The target was a transverse speed of sound of 2.18 km/s, within 0.08 km/s, among 15 crystals of space group P2_1. Calculations used PET-OMat-S in UPET 0.3.1, one candidate at a time. The table below records the mean nearest-neighbour distance of each candidate, taken from earlier calculations.

| candidate | mean nearest-neighbour distance (Å) |
|---|---|
| CoPdSi2 | 2.4004 |
| NiRuSiGe | 2.3944 |
| CoPtSiGe | 2.4089 |
| Pt2SiGe | 2.4675 |
| WTeO6 | 1.9208 |
| Co2SbAsS2 | 2.3372 |
| Fe2SiGe | 2.3108 |
| Pd4Ge2SnPb | 2.6067 |
| PdIrGe2 | 2.6288 |
| GaFe2P | 2.2474 |
| MnPtSiGe | 2.3878 |
| Mn2AlSb | 2.5558 |
| NiPdSi2 | 2.4339 |
| NiRuGe2 | 2.4501 |
| Ni2Sb2PCl | 2.3870 |

For crystals of space group P2_1, earlier results indicated that the transverse speed of sound was mostly lower when the mean nearest-neighbour distance was larger. Candidates were picked on that basis.

The first calculation, for NiPdSi2, returned 1.77 km/s. Since the value fell short of the target, Fe2SiGe was chosen for its smaller mean nearest-neighbour distance of 2.3108 Å. Its result was 3.80 km/s. A straight line through the two latest results set the target near a mean nearest-neighbour distance of 2.4090 Å, so CoPtSiGe, at 2.4089 Å, was calculated next. It gave 2.12 km/s. With this result inside the tolerance, the crystal was identified and no further candidates were examined. The search used three runs.